This entry searches 12 crystals that contain nitrogen for a formation energy of -1.3914 eV/atom within 0.0400 eV/atom, calculating one candidate at a time by PBEsol in Quantum ESPRESSO 7.5.

The following table collects the mean nearest-neighbour distances of the candidates, taken from earlier calculations.

| candidate | mean nearest-neighbour distance (Å) |
|---|---|
| HfSnNO (R3m) | 2.2592 |
| Ta2NbN3 (Pmm2) | 2.0709 |
| GaCo3N (Pm-3m) | 1.9987 |
| Zr8N5 (P-4m2) | 2.2166 |
| Hf2TaC2N (P-3m1) | 2.2498 |
| HfTi2CN2 (Imm2) | 2.1338 |
| Hf2NbCN2 (P-3m1) | 2.2416 |
| Ta4CN3 (Cmmm) | 2.1719 |
| Ta2NbN5 (Cmc2_1) | 1.9894 |
| ZnInSiN3 (Cc) | 1.8464 |
| AlB2PN2 (Cm) | 1.6023 |
| Ti5C2N3 (I4/mmm) | 2.1134 |

The choice is guided by a trend seen earlier for crystals that contain nitrogen. Where the mean nearest-neighbour distance is larger, the formation energy is mostly lower.

A first calculation, for GaCo3N, gives a formation energy of -0.2269 eV/atom. The value exceeds the target. Next comes HfSnNO, with a larger mean nearest-neighbour distance of 2.2592 Å, and it gives -1.6227 eV/atom. From the last two results, a straight line points to a mean nearest-neighbour distance of about 2.2160 Å. I take Zr8N5, whose mean nearest-neighbour distance of 2.2166 Å is the closest remaining, and get -1.5639 eV/atom. The linear estimate through the last two points is a mean nearest-neighbour distance of 2.0916 Å. The nearest candidate still open is Ta2NbN3, with 2.0709 Å. The result is -1.3702 eV/atom. With this result the crystal matches the target, and I stop.